### Screening crystals of space group Imm2 by longitudinal speed of sound

Here the goal is a longitudinal speed of sound of 7.76 km/s, to within 0.10 km/s, among 12 crystals of space group Imm2. I did the calculations one by one with MACE-MPA-0+D3(BJ) in MACE 0.3.16.

The mean atomic mass is already known for every candidate, as listed below.

```
candidate   mean atomic mass (u)
Al2SeS2                       39
TaNbP2                        84
HfTi2SnO8                     43
BeHg4Te5                     145
Ga2BP3                        41
LaYAl2O6                      38
SiGe2SnO8                     35
BaSc2TiO6                     37
Mg2ZnBe2O5                    21
AlGa2N3                       35
ScGa2N3                       38
Al4GaP5                       33
```

In earlier results for crystals of space group Imm2, the ones with a higher mean atomic mass mostly had a lower longitudinal speed of sound, which is what I used here.

The first candidate is BeHg4Te5, and its longitudinal speed of sound comes out as 2.87 km/s. The value is too low, so Al4GaP5 is tried next for its lower mean atomic mass of 33 u. It gives 7.54 km/s. That is too low. The next candidate has a lower mean atomic mass. It is Mg2ZnBe2O5, at 21 u, and it gives 7.77 km/s. This is the one, and the search ends here.